**Selecting a crystal by its band gap from among crystals that contain fluorine**

Calculations with MS2 in VASP 6.6.1 are used to identify which of 11 crystals that contain fluorine has a band gap of 4.2 eV, to within 0.3 eV. They are done one candidate at a time. The calculations use structures that had previously been relaxed with PBE. For all candidates, the mean atomic mass is known in advance:

| candidate | mean atomic mass (u) |
|---|---|
| CaCdF4 (P4/mmm) | 38 |
| Ag2IF (R-3m) | 90 |
| GeF2 (Pnma) | 37 |
| K2FeCuF6 (P4/mmm) | 31 |
| Cs2AgF4 (I4/mmm) | 64 |
| AgAuF4 (I4/mcm) | 63 |
| CaF2 (Pnma) | 26 |
| BaF2 (Pnma) | 58 |
| ScHfN2F (P-6m2) | 54 |
| Ag2BrF (R-3m) | 79 |
| HfGaN2F (P-6m2) | 59 |

For crystals that contain fluorine, earlier results indicate that a higher mean atomic mass mostly goes with a smaller band gap, and the choice of candidates is guided by this.

The search opens with Ag2IF. Its band gap is 0.0 eV. Too low. We move to a lower mean atomic mass and take AgAuF4, whose mean atomic mass is 63 u. The result is 1.3 eV. This is too low, so a crystal with a lower mean atomic mass is chosen next: CaCdF4, with a mean atomic mass of 38 u. It gives 4.3 eV. The result falls within the tolerance, and the search among the crystals stops here after three runs.